**Finding the strain along the line at right angles to a shortest lattice vector under uniaxial stress that gives TaVGeS6 (single layer) a chosen band gap**

At which strain along the line at right angles to a shortest lattice vector under uniaxial stress does the band gap of TaVGeS6 (single layer) reach 0.193 eV, within 0.005 eV? Calculations with PBE in GPAW answer this. Runs are possible at 0, +1.5, +3 and +6 %, and not at any setting in between.

The first run, at +1.5 %, gives 0.246 eV.

With the result too high and only one point so far, a second run at +6 % is needed. It yields 0.190 eV.

This is within the tolerance of the target, so the search ends after two runs.